**Fermi velocity of crystals of space group P3m1: search for a set value**

Question: which of the 12 crystals of space group P3m1 has a Fermi velocity of 5.294 ×10⁵ m/s, within 0.200 ×10⁵ m/s? The Fermi velocity is calculated with PBE in Quantum ESPRESSO, one candidate at a time. Earlier calculations give the following values of mean nearest-neighbour distance for the candidates.

```
candidate  mean nearest-neighbour distance (Å)
GaAuSe2                                 2.5133
NbWCO                                   2.0368
NbGe2Sn                                 2.5795
NbAlN2                                  1.9553
InAuSe2                                 2.6117
Hg2AsBr                                 2.7964
TiMoC                                   2.1187
AlWN2                                   1.9084
InAg                                    2.9694
AlAuSe2                                 2.4778
TaWN2                                   1.9773
TaWMo                                   2.7669
```

Trend for crystals of space group P3m1 from earlier results: larger mean nearest-neighbour distance, mostly higher Fermi velocity. The candidates are chosen accordingly.

1. Starting with InAuSe2, the Fermi velocity comes out as 3.203 ×10⁵ m/s.
2. The result falls short of the target. Next: InAg, whose mean nearest-neighbour distance is larger (2.9694 Å). Result: 10.192 ×10⁵ m/s.
3. The last two results, joined by a straight line, place the target near a mean nearest-neighbour distance of 2.7187 Å. TaWMo, with 2.7669 Å, comes nearest and gives 7.135 ×10⁵ m/s.

Result: no crystal found. From the results so far and the rule that guided the search, the wanted crystal should have a mean nearest-neighbour distance between 2.6117 Å and 2.7669 Å. No untried candidate lies in this interval. Closest result: TaWMo, with 7.135 ×10⁵ m/s.